For Ta3NbO10 (Amm2), I need the pressure that brings the lattice parameter a to 7.048 Å, within 0.006 Å. The runs use PET-MAD-S 1.6 in UPET. I can only run the calculation at 0, 1.5, 3 and 4.5 GPa.

The first run, at 0 GPa, gives 7.129 Å. The value so far is too high. Since pressure usually shortens the lattice parameters, I moved to 1.5 GPa, which gave 7.086 Å. A straight line through the last two runs reaches the target at about 2.8 GPa. The nearest setting available is 3 GPa, which gives 7.045 Å. That meets the target of 7.048 Å, and I end the search.